You want to know what biaxial strain in the (001) plane brings the density of MnAl4CoNi4 (P4mm) to 6.146 g/cm³, give or take 0.007 g/cm³. I find out with PBE in VASP 6.6.1. I can run the calculations at 0, +1, +2 and +3 % and at no other settings.

I start at 0 % and get 6.281 g/cm³. At this point the result is too high, and stretching a crystal usually lowers its density. That points to +1 %, and the run there gives 6.233 g/cm³. The linear estimate from the last two runs puts the target at about +2.8 %. At +3 %, the closest setting I can use, the value is 6.147 g/cm³. This meets the target 6.146 g/cm³ within the tolerance, so no further runs are needed.